Among 12 bismuth-doped crystals, we look for one with a change in volume per atom of 4.42 %, to within 0.20 %. Each candidate is calculated in turn, with PBE in VASP 6.6.1. The table lists the distance to the site's neighbours of each candidate, as known from earlier calculations.

| candidate | crystal structure | defect | mean distance to neighbours (Å) |
|---|---|---|---|
| Si3Ge4Sn | Amm2 | Bi-doped, cell of 32 atoms | 2.75 |
| Mg2ZnO3 | P-3m1 | Bi-doped, cell of 24 atoms | 2.37 |
| ZrSi5N8 | I-4 | Bi-doped, cell of 28 atoms | 2.23 |
| GeSnO4 | P2/c | Bi-doped, cell of 24 atoms | 2.18 |
| Si2GeC | P3m1 | Bi-doped, cell of 36 atoms | 2.57 |
| ZnSiN2 | P3m1 | Bi-doped, +1.2% biaxial strain in the (0001) plane, cell of 36 atoms | 2.16 |
| Si2GeSn | R3m | Bi-doped, cell of 28 atoms | 2.81 |
| SbAs4 | C2/m | Bi-doped, cell of 30 atoms | 3.11 |
| CdHgTeS | Pmm2 | Bi-doped, cell of 32 atoms | 2.90 |
| CdZnS2 | P-4m2 | Bi-doped, −1.5% biaxial strain in the (001) plane, cell of 32 atoms | 2.77 |
| IrRu3O8 | Cmmm | Bi-doped, cell of 24 atoms | 2.19 |
| Si5GeC4 | Cm | Bi-doped, cell of 30 atoms | 2.31 |

The choice is guided by earlier results for bismuth-doped crystals, in which those with a larger distance to the site's neighbours mostly have a smaller change in volume per atom.

First up is Bi-doped Si3Ge4Sn, with a change in volume per atom of 2.96 %.

That is too low, so next we take a crystal with a smaller distance to the site's neighbours: Bi-doped Si2GeC, whose distance to the site's neighbours is 2.57 Å. It gives 2.30 %.

For Bi-doped Si2GeC, the value went the wrong way despite the rule of thumb. Clearly the distance to the site's neighbours does not decide everything, and the search continues. Since the result is below the target, we pick Bi-doped Si5GeC4, with a smaller distance to the site's neighbours of 2.31 Å. Result: 4.49 %.

Bi-doped Si5GeC4 meets the target with 4.49 %, after three runs in total.